We seek, among 9 crystals of space group C2, a crystal whose band gap equals 1.92 eV to within 0.20 eV, calculating the band gap of each candidate in turn with VASP using MS2. All crystals were first relaxed at the r2SCAN level, and these structures were then used throughout.

The following table records the mean atomic mass, already known for every candidate.

```
candidate,mean atomic mass (u)
AlGa2In2P5,55
SnSeS,77
Si2SnO6,30
Cd4Ge3SnAs8,87
Li4TiCO6,15
Cd4GeSn3As8,92
Si2GeO6,25
Ti3MoSi2C6,31
Mg2Hg2Ge3PbAs8,92
```

Among crystals of space group C2, earlier results indicate that a higher mean atomic mass mostly goes together with a smaller band gap, which served as a guide in selecting the next candidate.

The first candidate is Cd4Ge3SnAs8, whose band gap comes out as 0.00 eV. The value lies below the target, which points to a candidate whose mean atomic mass is lower. For AlGa2In2P5, with 55 u, the result is 1.77 eV. After two runs, AlGa2In2P5 is found to meet the target, with 1.77 eV.